The aim was to find the pressure at which the Fermi velocity of ScRu (CsCl type) reached 5.83 ×10⁵ m/s, within 0.03 ×10⁵ m/s. Calculations with WC in Elk were used. The geometries came from an earlier relaxation with PBEsol. Runs were possible only at 0, 4, 8, 12 and 16 GPa.

Run 1 was made at 0 GPa and gave 5.35 ×10⁵ m/s.

Run 1, at the end of the range, fell short of the target. The search therefore continued on the one remaining side with 8 GPa, which gave 5.67 ×10⁵ m/s.

A straight line through the last two runs reached the target at about 12.0 GPa. The nearest available setting, 12 GPa, gave 5.82 ×10⁵ m/s.

The run at 12 GPa gave 5.82 ×10⁵ m/s, which met the target of 5.83 ×10⁵ m/s. In total, three runs were made.